Sought: the biaxial strain in the (10-10) plane that gives ScRu2 (P6_3/mmc) a volume per atom of 15.948 Å³, within 0.020 Å³. All runs were made with PBEsol in VASP. No settings other than 0, +0.75, +1.5 and +2.25 % were considered in the calculations.

The first run, at 0 %, gives 15.846 Å³. The next run used +1.5 %, which gave 16.043 Å³. This setting was chosen on the side indicated by physics, since stretching a crystal usually gives it more volume and the preceding value was too low. The target is estimated at about +0.78 % by a straight line through the two latest runs. The nearest setting that can be used is +0.75 %, and it gives 15.942 Å³. The target 15.948 Å³ is thereby reached within the tolerance, and no further runs were made.